Choosing the number of layers at which HgI2 (P4_2/nmc) attains a required electron affinity

For HgI2 (P4_2/nmc), which number of layers gives an electron affinity of 4.53 eV, within 0.02 eV? We answer this with calculations in GPAW, using r2SCAN+D3(BJ). A run may be requested at 1, 2, 3 and 5 layers, but not at any other setting.

The search starts at 5 layers. The result there is 4.62 eV. With the first setting already at the limit of the range and its result too high, every remaining candidate lies on one side. Next in line is 2 layers, with a result of 4.42 eV. Since the target falls between the values at 2 layers and 5 layers, we try 3 layers, which lies in between, and obtain 4.52 eV. Since this is close enough to 4.53 eV, the search ends at this point.

Below, the runs just described are listed in the order in which they took place.

| layers | electron affinity (eV) |
|---|---|
| 5 | 4.62 |
| 2 | 4.42 |
| 3 | 4.52 |